# Screening of crystals that contain phosphorus by minimum direct gap

Candidates: 12 crystals that contain phosphorus. Wanted: a minimum direct gap of 0.722 eV, tolerance 0.070 eV. The minimum direct gap is computed candidate by candidate with WC in FLEUR. Geometry relaxation was done separately, using r2SCAN. Each candidate's mean atomic mass is known in advance:

| candidate | structure | mean atomic mass (u) |
|---|---|---|
| AlInSbP | Pmm2 | 74 |
| K3P | Fm-3m | 37 |
| Lu2BeP2S | P-6m2 | 75 |
| GaIn3P4 | Cm | 67 |
| Ga2AsP | P-4m2 | 61 |
| CdGeP2 | I-42d | 62 |
| AlP | wurtzite | 29 |
| ZnGeP2 | I-42d | 50 |
| BP | wurtzite | 21 |
| GaP | wurtzite | 50 |
| AlGa2P3 | P3m1 | 43 |
| GaAlP2 | I-42d | 40 |

For crystals that contain phosphorus, earlier results link mean atomic mass and minimum direct gap. A higher mean atomic mass mostly means a smaller minimum direct gap. The next candidate is chosen on that basis.

1. Candidate 1 is AlP. The calculated minimum direct gap is 2.338 eV.
2. That is too high. Next comes a crystal with a higher mean atomic mass: GaIn3P4, at 67 u. It gives 0.508 eV.
3. Drawing a straight line through the last two results gives a mean atomic mass of about 63 u. CdGeP2, at 62 u, is the nearest candidate left. Its result is 0.723 eV.

The target was 0.722 eV. This crystal meets it. No further candidates are needed.